# Finding the strain along [0001] under uniaxial stress that gives CaMg2Bi2 (P-3m1) the wanted density

This page tracks a search: what strain along [0001] under uniaxial stress brings the density of CaMg2Bi2 (P-3m1) to 5.580 g/cm³, to within 0.008 g/cm³? The calculations use PET-MAD-S 1.6 in UPET 0.3.1. We can run the calculations only at -1.5, 0, +1.5 and +3 %.

The first run, at 0 %, gives 5.530 g/cm³.

So far the result is too low. We know that stretching a crystal usually lowers its density, so the next run uses -1.5 % and gives 5.582 g/cm³. That is close enough to the target of 5.580 g/cm³, and the search ends.